We want to find, among 13 crystals that contain aluminium, one whose band gap is 2.166 eV to within 0.200 eV. Each candidate is calculated in turn with PBEsol+D3 in GPAW 26.7.0. All structures were first relaxed with PBE and then used as they were. The mean atomic mass of each candidate is already known and is listed below.

```
candidate       structure  mean atomic mass (u)
GaAlP2              P-4m2                 39.66
Li2Al2SiGe3O12         P1                 25.29
AlGa5As6             P3m1                 68.76
Al2In2BiSbAs2        Pmm2                 95.52
GaAlAs2              P3m1                 61.64
LiAlSiGeO6             C2                 23.06
AlInSbAs             Pmm2                 84.62
Al2PN                P3m1                 24.74
Al2GaInCd2O8           Pm                 42.24
GaAlSb2              P3m1                 85.06
Li2Al2Si3GeO12         P1                 20.84
AlInP2              P-4m2                 50.94
AlGaSbAs               Pm                 73.35
```

Earlier results for crystals that contain aluminium show that those with a higher mean atomic mass mostly have a smaller band gap. This guides the choice of the next candidate.

We begin with Li2Al2Si3GeO12, which gives 4.468 eV. This is too high, so we turn to a crystal with a higher mean atomic mass: GaAlAs2, with 61.64 u. It gives 0.648 eV. The last two results, taken along a straight line, point to a mean atomic mass of about 45.43 u. Among those left, Al2GaInCd2O8 with 42.24 u is nearest, and it gives 0.814 eV. Since the result is too low, we move to LiAlSiGeO6, whose mean atomic mass of 23.06 u is lower. Its result is 3.992 eV. Following a straight line through the previous two results leads to a mean atomic mass of about 34.08 u, so the next candidate is GaAlP2, at 39.66 u. It gives 1.491 eV. Being below the target, this points to a lower mean atomic mass, so we try Li2Al2SiGe3O12 at 25.29 u. It yields 3.563 eV. A search of this kind can end without a result, and this one did. The rule that steered the search, together with the values already obtained, places the wanted mean atomic mass between 25.29 u and 39.66 u. None of the remaining candidates lies in that interval, and the closest result, 1.491 eV, belonged to GaAlP2.